The strain along [111] under uniaxial stress at which Cu (fcc) reaches a given volume per atom

At what strain along [111] under uniaxial stress does the volume per atom of Cu (fcc) come to 11.009 Å³, within 0.006 Å³? This is answered by calculations with LDA, carried out in GPAW. The data set contains runs for 0, +0.8, +1.6 and +2.4 %, and for no other settings.

Starting at 0 %, the calculation gives 10.977 Å³. So far the value is too low. It is known that stretching a crystal usually gives it more volume. This points to +1.6 % as the next setting, and the run there gives 11.053 Å³. The last two runs define a straight line that meets the target at about +0.67 %. The nearest setting available is +0.8 %, where the calculation gives 11.013 Å³. The result is within the tolerance, so the search stops here.